The question is at which share of Ni replaced by Pt the density of FeNi (R-3m) reaches 10.85 g/cm³, to within 0.30 g/cm³. Calculations with UPET at the PET-OMat-S level are used to answer it. Calculations are, however, available only at 0, 33.3, 66.7 and 100 %, so the answer must be drawn from these settings alone.

We begin at 0 %, which gives 8.48 g/cm³. 33.3 % is taken next, because the first run, made at the outermost setting, returned a value that was too low and so left only one direction open. The value at 33.3 % is 10.89 g/cm³. This agrees with the target of 10.85 g/cm³ to within the tolerance, and the search ends after two runs. By interpolation, the setting that gives precisely 10.85 g/cm³ is about 32.7 %.